## Finding the share of Mo replaced by W that gives Mo (bcc) a target density

Question: at which share of Mo replaced by W does the density of Mo (bcc) reach 12.889 g/cm³, within 0.500 g/cm³? We answer it with calculations using PBEsol in VASP. The available settings are 0, 25, 50, 75 and 100 %. There are no runs at any other setting.

We start at 50 %. That gives 14.962 g/cm³. Too high, and one run alone gives no direction. At 75 % the result is 17.209 g/cm³.

A straight line through the last two runs reaches the target at about 27 %. The nearest available setting is 25 %, which gives 12.676 g/cm³. That meets the target of 12.889 g/cm³ within the tolerance, which ends the search.